Which of 10 crystals that contain tantalum has a density of states near the Fermi level of 0.559 states/eV per atom, within 0.020 states/eV per atom? Calculations with PBE in CP2K are run for one candidate at a time.

The mean nearest-neighbour distance of every candidate is known from earlier calculations. The following table collects these values.

| candidate | structure | mean nearest-neighbour distance (Å) |
|---|---|---|
| ZrTaGe2 | R-3m | 2.6623 |
| TaVS8 | P422 | 2.2618 |
| TaAs | WC type | 2.6309 |
| Ta2CrSi6 | C222 | 2.5164 |
| TaNbMo2 | P2/m | 2.7767 |
| TiTaVC3 | I4mm | 2.1078 |
| TaAl | WC type | 2.8675 |
| TaAgW3 | Cm | 2.7258 |
| Ta2WCN2 | P3m1 | 2.2009 |
| Ta2W | I4/mmm | 2.7917 |

In crystals that contain tantalum, the density of states near the Fermi level has mostly increased with the mean nearest-neighbour distance in earlier results. The search relies on this tendency when choosing candidates.

The calculation begins with Ta2WCN2 and yields 0.103 states/eV per atom.

The target lies above this value. The next crystal should have a larger mean nearest-neighbour distance, and TaAgW3, at 2.7258 Å, is chosen. Its result is 0.652 states/eV per atom.

Fitting a straight line through the last two results points to a mean nearest-neighbour distance of about 2.6369 Å. TaAs is the closest candidate left, at 2.6309 Å, and gives 0.149 states/eV per atom.

Drawing a straight line through the two latest results gives a mean nearest-neighbour distance of roughly 2.7083 Å. Among those left, ZrTaGe2 lies nearest, at 2.6623 Å. It yields 0.547 states/eV per atom.

This crystal is therefore the one sought, and the search ends.